**A crystal with the wanted lattice parameter c among crystals of space group Pnnm**

Among 12 crystals of space group Pnnm, I looked for one with a lattice parameter c of 4.4245 Å, within 0.0500 Å, calculating one at a time with WC in SIESTA 5.4.2. For guidance I had the mean atomic mass of all candidates already, as in this table.

```
candidate  mean atomic mass (u)
InSe                         97
InS                          73
NiAs2                        70
InTe                        121
Zr2CN                        52
NiCuSn2                      90
CuAgSn2                     102
CoAs2                        70
CrB4                         19
Ti2CN                        30
MoSb2                       113
FeB4                         20
```

To choose, I relied on what earlier results show for crystals of space group Pnnm: where the mean atomic mass is higher, the lattice parameter c is mostly larger too.

MoSb2 came first and gave 3.2115 Å. To bring the value up, I chose InTe, with a higher mean atomic mass of 121 u, and it gave 4.4035 Å. The target is met by InTe, with 4.4035 Å, and the search needed two runs.